Calculations with PET-OMat-S in UPET are used to find at which share of Sb replaced by As the formation energy of Al2GaInSb4 (Pm) comes to -0.1267 eV/atom, within 0.0070 eV/atom. Runs could be performed at 0, 25, 50 and 75 % and at no other settings.

Starting at 75 %, the value obtained is -0.2658 eV/atom. With the first run placed at the extreme end of the range and its result too low, the search could only move in one direction. 50 % was therefore tried next, giving -0.2177 eV/atom.

The last two runs, joined by a straight line, point to about 3 %. The closest available setting, 0 %, gives -0.1232 eV/atom. With -0.1232 eV/atom at 0 %, the search ends after three runs.